We look among 9 crystals of three elements for one with a formation energy of -2.140 eV/atom, within 0.090 eV/atom. The candidates are calculated one after the other with PBEsol, using VASP 6.6.1.

The mean atomic mass of each candidate is known already. The values are these:

```
candidate     structure  mean atomic mass (u)
TaNb3C4            R-3m                 63.46
SbS2F          P4_2/mmc                 51.22
Zn3TeO6              R3                 41.97
In2AsN           Pmc2_1                 79.64
Fe2SiGe            P2_1                 53.10
TiWO4                Pc                 49.28
Mn3Ru3Sn2          P4mm                 88.18
K4HF3            P4/mmm                 26.80
CuPtIr     half-Heusler                150.28
```

For crystals of three elements, previous results indicate that the formation energy is mostly higher where the mean atomic mass is higher. The search makes use of this when choosing the next crystal.

Starting with CuPtIr, we obtain a formation energy of 0.625 eV/atom. The result is above the target. We therefore move to a lower mean atomic mass and take Fe2SiGe (53.10 u), which gives -0.393 eV/atom. That is too high, so the next candidate is a crystal with a lower mean atomic mass: Zn3TeO6, whose mean atomic mass is 41.97 u. It gives -1.352 eV/atom. Assuming a straight line through the last two results gives an estimated mean atomic mass of 32.82 u. Of the candidates still open, K4HF3, with 26.80 u, is closest. It gives -2.095 eV/atom. The result fits the target, so this is the crystal in question. In all, four runs were made.